The lattice parameter a of Mg4ZnSnO6 (P2/m) is to be brought to 5.312 Å, within 0.005 Å, by choosing the pressure. Calculations use SevenNet-l3i5 in SevenNet. Only the settings 0, 2, 4 and 6 GPa are available for calculation.

A first calculation at 0 GPa gives 5.383 Å. The last result was too high. The relevant physical fact is that pressure usually shortens the lattice parameters. Accordingly, 2 GPa was chosen next. This run gave 5.347 Å. Drawing a straight line through the last two runs gives about 3.9 GPa. At 4 GPa, the nearest available setting, the result is 5.313 Å. This is within the tolerance. The search is complete.